## Pressure and the minimum direct gap of BP (zinc blende)

Calculations with r2SCAN in VASP were run to find the pressure that brings the minimum direct gap of BP (zinc blende) to 3.740 eV, within 0.009 eV. Runs are restricted to 0, 5, 10 and 20 GPa, and no intermediate settings can be computed.

The first run, at 0 GPa, gives 3.647 eV. A value that is too low, from a first run at an extreme setting, leaves settings on one side only. Next in line was 10 GPa, which gave 3.735 eV. This lies within the tolerance, and the search ends here.